## Finding the biaxial strain in the (001) plane that gives SrNb2O6 (P4/mmm) the wanted mean nearest-neighbour distance

Using SIESTA 5.4.2 with PBEsol, we search for the biaxial strain in the (001) plane at which the mean nearest-neighbour distance of SrNb2O6 (P4/mmm) comes to 2.0587 Å within 0.0008 Å. We can run calculations at 0, +0.75, +1.5 and +2.25 %, and at no other settings.

The first run, at 0 %, gives 2.0481 Å. So far the value is too low. Since stretching a crystal usually moves its atoms apart, the next run moves to the side that this points to, with +0.75 %, and gives 2.0533 Å. From a linear estimate based on the last two runs, the target lies at about +1.53 %. Running at +1.5 %, the nearest available setting, yields 2.0587 Å. This is close enough to the target of 2.0587 Å, within the tolerance, and the search ends after three runs.

For reference, every run described above is collected in the following table, in the order it was carried out.

```
strain (%)  mean nearest-neighbour distance (Å)
0                                        2.0481
0.75                                     2.0533
1.5                                      2.0587
```